Using LDA in VASP, candidates from 14 crystals of space group P4/mmm that contain ruthenium are calculated one after another until one has a density of states near the Fermi level of 0.92 states/eV per atom, within 0.03 states/eV per atom. Earlier calculations give the following mean nearest-neighbour distance for the candidates.

| candidate | mean nearest-neighbour distance (Å) |
|---|---|
| TaNbRu6 | 2.710 |
| Ba2TaRuO6 | 2.138 |
| Ba2NbRuO6 | 2.133 |
| TaRhRu2 | 2.700 |
| Al2NiRu | 2.514 |
| TaRuCN | 2.143 |
| TiAlRu2 | 2.588 |
| Cu3Ru | 2.504 |
| RuMo | 2.706 |
| Ba2TiRuO6 | 2.123 |
| La2TiRuO6 | 2.076 |
| Al2RhRu | 2.557 |
| La2AlRuS6 | 2.474 |
| CuRu7 | 2.564 |

Among crystals of space group P4/mmm that contain ruthenium, a larger mean nearest-neighbour distance has mostly gone with a higher density of states near the Fermi level in earlier results, and the choice follows this. First: Al2NiRu, with a density of states near the Fermi level of 0.24 states/eV per atom. Too low, so next is TaNbRu6, with its larger mean nearest-neighbour distance (2.710 Å). It comes out at 1.11 states/eV per atom. A straight line through the last two results puts the target at a mean nearest-neighbour distance of about 2.667 Å. Of those left, TaRhRu2 comes nearest (2.700 Å) and gives 0.93 states/eV per atom. That matches the target of 0.92 states/eV per atom, so this is the crystal sought. The search ends after three runs.